The question here is which of 14 films with (11-20) faces has an electron affinity of 4.78 eV, within 0.10 eV. The electron affinity is calculated with LDA in GPAW, one candidate at a time. All structures were first relaxed with r2SCAN and then used as they were. We begin from the band gap of each candidate, known from earlier calculations and shown in the table below.

| candidate | crystal structure | film | band gap (eV) |
|---|---|---|---|
| Zn2TeSe(11-20) | P3m1 | 6.3 Å | 2.0 |
| GeSnSeS(11-20) | R3m | 4.0 Å | 1.1 |
| YTlS2(11-20) | R-3m | 5.9 Å | 0.9 |
| BaSrO2(11-20) | P-6m2 | 9.1 Å | 1.0 |
| MgBeSe2(11-20) | P3m1 | 11.6 Å | 2.8 |
| AlGa4As5(11-20) | R3m | 8.1 Å | 1.0 |
| GaAlP2(11-20) | P3m1 | 9.6 Å | 1.6 |
| AlGa2Sb2As(11-20) | P3m1 | 8.5 Å | 0.8 |
| GaAlN2(11-20) | P3m1 | 6.3 Å | 2.3 |
| Ga2InSbAs2(11-20) | P3m1 | 6.4 Å | 0.3 |
| CdSiTeC(11-20) | R3m | 5.8 Å | 0.7 |
| ZnCdTe2(11-20) | P3m1 | 8.8 Å | 1.6 |
| CdS(11-20) | wurtzite | 8.3 Å | 1.7 |
| KClO3(11-20) | R3m | 17.1 Å | 5.2 |

Earlier results for films with (11-20) faces show that those with a larger band gap mostly have a smaller electron affinity. This guides the choice of the next candidate. The search opens with GeSnSeS(11-20), whose electron affinity is 3.94 eV. This is too low, so we turn to a crystal with a smaller band gap: Ga2InSbAs2(11-20), with 0.3 eV. It gives 4.82 eV. It matches the target of 4.78 eV, and the search stops with this crystal.